Which of 8 crystals of space group P3m1 has a longitudinal speed of sound of 6.76 km/s, within 0.10 km/s? To answer this, the longitudinal speed of sound is calculated with MACE-MPA-0 in MACE for one candidate after another. The following table gives the mean atomic mass of every candidate. These values are known beforehand.

```
candidate   mean atomic mass (u)
Ta4GeSnC4                   96.3
MgGePN                      35.5
WMo7N8                      60.5
TiMnSbAs                    74.9
GePb2C                     124.8
Al2CuAg                     56.3
Co2NiRh                     69.9
AlGa3In4N8                  50.5
```

In earlier results for crystals of space group P3m1, the mean atomic mass and the longitudinal speed of sound mostly move in opposite directions, so that a higher mean atomic mass tends to mean a lower longitudinal speed of sound. The candidates are picked with this in mind.

We start with Ta4GeSnC4, which gives 3.96 km/s. This is too low, so the next candidate has a lower mean atomic mass: AlGa3In4N8, whose mean atomic mass is 50.5 u. It gives 5.84 km/s. Since the value is too low, the next choice is MgGePN, with a lower mean atomic mass of 35.5 u. The result is 6.70 km/s. With this result, the search for a crystal near 6.76 km/s is complete.